Goal: find the biaxial strain in the (10-10) plane at which the density of Zn2BeS3 (P3m1) reaches 3.584 g/cm³, within 0.007 g/cm³. We run PET-OMat-S+D3(BJ) calculations in UPET 0.3.1. The setup allows runs at 0, +1, +2 and +3 % and at no other settings.

We begin with 0 %, which yields 3.712 g/cm³. So far the value is too high, and stretching a crystal usually lowers its density. This points to +2 % as the next setting. It gives 3.623 g/cm³. We fit a straight line to the last two runs, which hits the target near +2.9 %. The run at +3 %, closest to that, gives 3.579 g/cm³. That lies close enough to 3.584 g/cm³, and the search ends after three runs.